Here the target is a volume per atom of 13.68 Å³ for TiTaSi3Ge (C2), within 0.04 Å³, and the quantity we vary is the biaxial strain in the (100) plane. Calculations are done with PET-OMAD-S in UPET 0.3.1. Keep in mind that calculations are available only at -3.6, -2.4, -1.2 and 0 %, so the answer has to be one of these settings.

At 0 %, the first calculation yields 14.48 Å³. So far the result is too high. Recall that stretching a crystal usually gives it more volume. Following that, we try −1.2 % next and obtain 14.21 Å³. Fitting a straight line to the last two results suggests −3.6 %. Rounding to the nearest available setting, we run −3.6 % and get 13.69 Å³. That is close enough to the target of 13.68 Å³, and the search ends after three runs.